At what strain along [1-100] under uniaxial stress does TiS2 (CdI2 type) have a maximum zone-centre phonon frequency without LO shift of 386.92 cm⁻¹, within 0.80 cm⁻¹? This is determined by calculation, using PBE+D3(BJ) in the unnamed plane-wave code. For this study, calculations are possible at -2.4, -1.2, 0, +1.2 and +2.4 % and at no other setting.

At 0 % the result is 380.87 cm⁻¹. The result falls short of the target, but one run cannot show the trend. A second run at +2.4 % gives 371.91 cm⁻¹. A straight line through the last two runs reaches the target at about -1.6 %. The nearest available setting is -1.2 %, which gives 385.04 cm⁻¹. That was in the right direction but short of the target. Going further, to -2.4 %, gives 389.02 cm⁻¹. The bracketing settings -2.4 % and -1.2 % are neighbours, and neither brings the result within tolerance of the target, which is 386.92 cm⁻¹. Of the two, -1.2 % is closer, at 385.04 cm⁻¹. A linear fit between them meets the target at approximately -1.8 %.